Using r2SCAN in the unnamed code, we determine at which share of Zn replaced by Hg the longitudinal speed of sound of ZnSe (wurtzite) comes to 4.2 km/s, within 0.1 km/s. For this question, results exist at 0, 25, 50, 75 and 100 % only.

We begin at 50 %, where the calculation gives 3.5 km/s. That lies too low. To learn which way the value moves, a second run is made at 75 %. It gives 3.1 km/s.

Drawing a straight line through the last two points gives about 6 % for the target. The nearest setting we can use is 0 %. It gives 4.4 km/s. With the target bracketed by the runs at 0 % and 50 %, the next setting is 25 %, between them. This gives 3.9 km/s. Between 0 % and 25 %, two adjacent settings, the computed value passes 4.2 km/s, but neither result is within the tolerance. 0 % is the closer one, with 4.4 km/s. Interpolating linearly, the target would be reached at about 10 %.